# Selecting from films with (11-20) faces by electron affinity

Target: an electron affinity of 3.35 eV within 0.10 eV, among 14 films with (11-20) faces. Each candidate is calculated in turn with PBE in CP2K 2026.2. Geometries come from a relaxation with LDA.

Earlier calculations give the band gap of each candidate:

```
candidate           crystal structure    film  band gap (eV)
LiGaO2(11-20)                    R-3m   8.7 Å           2.75
LuScO3(11-20)                    P3m1   6.9 Å           3.02
Cd5Te4S(11-20)                    R3m   6.7 Å           1.67
Al2InBSb4(11-20)                  R3m  10.5 Å           0.33
GaInSb2(11-20)                   P3m1   8.8 Å           0.96
LiNbO3(11-20)                     R3c  10.1 Å           3.14
Hg2AsI(11-20)                     R3m   4.4 Å           2.19
MgSnSeS(11-20)                    R3m   7.8 Å           1.32
Zn3Cd2Se2S3(11-20)                R3m   5.9 Å           2.19
Ga2AsP(11-20)                     R3m   9.7 Å           0.80
ScGaN2(11-20)                    R-3m   9.3 Å           1.21
YAlO3(11-20)                     P3m1   6.6 Å           3.30
NaCNO(11-20)                      R3m   6.9 Å           4.70
Cd3Te2Se(11-20)                  P3m1   4.5 Å           2.21
```

Among films with (11-20) faces, those with a larger band gap have mostly had a smaller electron affinity in earlier results, which guides the search. Candidate 1 is Ga2AsP(11-20), with an electron affinity of 4.30 eV. The value is above the target, so the next candidate has a larger band gap. This is Hg2AsI(11-20) (2.19 eV), which gives 3.37 eV. Hg2AsI(11-20) meets the target with 3.37 eV, after two runs.